We search among 11 crystals that contain scandium for one with a mean nearest-neighbour distance of 2.65 Å within 0.03 Å, computing one candidate after the other with SevenNet-l3i5 in SevenNet. The mean atomic mass is known beforehand for every candidate, as the table shows.

| candidate | structure | mean atomic mass (u) |
|---|---|---|
| Sc2Ni2N3Cl3 | P-6m2 | 36 |
| ScAl2GaO6 | Cm | 26 |
| ScCuTe2 | P3m1 | 91 |
| Sc2GaInO6 | R3 | 37 |
| LuScAl2O6 | P2_1/c | 37 |
| YSc4In3N8 | Pm | 45 |
| Sr4ScNbO8 | C2/m | 44 |
| Sc5In2N7 | C2/m | 39 |
| Sc2InAs2P | P-6m2 | 64 |
| BaSc2ZrO6 | I-42m | 41 |
| Sc2ZnPbO6 | P-6m2 | 46 |

Earlier results for crystals that contain scandium show that those with a higher mean atomic mass mostly have a larger mean nearest-neighbour distance. We use this to guide the choice.

1. The first candidate is Sr4ScNbO8, and its mean nearest-neighbour distance comes out as 2.16 Å.
2. We need a higher mean atomic mass and take ScCuTe2, with 91 u. It returns 2.67 Å.

That matches the target 2.65 Å within the tolerance, and the search stops at this crystal after two runs.